For NaLiB2C2 (P-6m2), I searched for the strain along [0001] under uniaxial stress that sets its volume per atom to 8.618 Å³, within 0.020 Å³, using PBEsol in VASP. The settings available to me were limited to 0, +1, +2 and +3 %.

At +1 %, the result is 8.564 Å³.

So far the value was too low. It is well established that stretching a crystal usually gives it more volume, so the next setting to try was +3 %, and it gave 8.735 Å³.

A straight line through the last two runs reaches the target at about +1.6 %. The nearest setting available is +2 %, and it gives 8.649 Å³.

The search finishes without a match. The target of 8.618 Å³ falls between the results for the neighbouring settings +1 % and +2 %, yet both miss it by more than the tolerance. I would pick +2 %, at 8.649 Å³, as the closest, and a straight line between the two results crosses the target at roughly +1.6 %.